# Biaxial strain in the (100) plane as a route to a target density in RuWMoO8 (Cm)

At which biaxial strain in the (100) plane does the density of RuWMoO8 (Cm) reach 5.40 g/cm³, within 0.01 g/cm³? Calculations with MACE-MPA-0 in MACE 0.3.16 answer this. A run can be set up at -1.5, -0.75, 0, +0.75 and +1.5 %, but not at any other setting.

At 0 %, the first value is 5.50 g/cm³. So far the result is too high. It is known that stretching a crystal usually lowers its density. This points to +0.75 % as the next setting, which gives 5.45 g/cm³. By a linear estimate from the last two runs, the target lies at about +1.50 %. The next run uses the nearest setting, +1.5 %, and gives 5.40 g/cm³. This is within the tolerance, and the search ends after three runs.

The table below lists every run described above, in the order in which it was made.

```
strain (%)	density (g/cm³)
0	5.50
0.75	5.45
1.5	5.40
```